We search 11 crystals of space group I4/mmm for one with a transverse speed of sound of 3.273 km/s within 0.100 km/s, calculating the transverse speed of sound with PBEsol in VASP 6.6.1 for one candidate at a time. We list the known mean atomic mass of all candidates below.

| candidate | mean atomic mass (u) |
|---|---|
| V3Pd2 | 73.1 |
| Bi2TeO2 | 115.5 |
| SrFe2P2 | 52.3 |
| Bi2SeO2 | 105.8 |
| YCo2Si2 | 52.6 |
| Sc3In2N5 | 43.5 |
| CaFe2As2 | 60.3 |
| LaRu2As2 | 98.2 |
| WMo2 | 125.2 |
| Zr2HfC3 | 66.2 |
| TaMo2 | 124.3 |

For crystals of space group I4/mmm, earlier results link a higher mean atomic mass to a lower transverse speed of sound in most cases, which directs the search.

We start with Bi2TeO2, whose transverse speed of sound comes out at 1.993 km/s.

This is too low, so we turn to a crystal with a lower mean atomic mass: V3Pd2, with 73.1 u, gives 2.631 km/s.

The value falls short of the target, and we choose SrFe2P2, whose mean atomic mass is lower at 52.3 u. It gives 3.435 km/s.

The last two results place the target at a mean atomic mass of about 56.5 u on a straight line. Nearest among the remaining crystals is CaFe2As2 (60.3 u), which gave 3.251 km/s.

With this result, the search finds the crystal that matches the target of 3.273 km/s.